### Screening of crystals that contain sodium by mean nearest-neighbour distance

A crystal with a mean nearest-neighbour distance of 2.377 Å, to within 0.040 Å, is to be found among 11 crystals that contain sodium. Each candidate is calculated in turn with MACE-MPA-0 in MACE 0.3.16. The following table gives the known mean atomic mass of each candidate.

| candidate | structure | mean atomic mass (u) |
|---|---|---|
| NaLiMn4S8 | F-43m | 36.2 |
| NaLi2CrF6 | Fm-3m | 20.3 |
| NaNbO3 | R-3 | 32.8 |
| NaCuO | P4/mmm | 34.2 |
| NaTiNb2O6 | P4/mmm | 35.3 |
| Na2MgSiO4 | C222_1 | 20.3 |
| NaPtRhBi | F-43m | 132.5 |
| NaMnF4 | P2_1/c | 25.7 |
| NaAgBrCl | R3m | 61.6 |
| Na2ZnS2 | Ibam | 35.1 |
| K2Na2Cl2O | I4/mmm | 30.2 |

Among crystals that contain sodium, a higher mean atomic mass has mostly been found together with a larger mean nearest-neighbour distance in earlier results, and the selection was guided accordingly.

1. The first candidate is Na2MgSiO4, and its mean nearest-neighbour distance comes out as 1.862 Å.
2. The last value lies below the target. Moving to a higher mean atomic mass, NaAgBrCl (61.6 u) is calculated, and 2.865 Å is obtained.
3. A straight line through the last two results puts the target at a mean atomic mass of about 41.5 u. Of the remaining candidates, NaLiMn4S8 comes closest with 36.2 u, and it gives 2.382 Å.

The target 2.377 Å is thereby met, so this crystal was taken as the one looked for.